# Finding the pressure that gives In5Ni2Ag2Bi (P3m1) a chosen mean nearest-neighbour distance

For In5Ni2Ag2Bi (P3m1), the mean nearest-neighbour distance should reach 2.766 Å, within 0.001 Å. The task is to find the pressure at which this happens. Each run is an r2SCAN calculation in VASP 6.6.1. Runs are possible only at the following settings: 0, 0.5, 1, 1.5 and 2 GPa.

I started at 1.5 GPa. This gives 2.752 Å. So far the result is too low. Since pressure usually brings the atoms closer together, the next setting should be 1 GPa. The run with 1 GPa gives 2.757 Å. The last two runs define a straight line. This line reaches the target at roughly 0.10 GPa. The run at the nearest setting, 0 GPa, gives 2.767 Å. This value is close enough to 2.766 Å. No further runs are needed.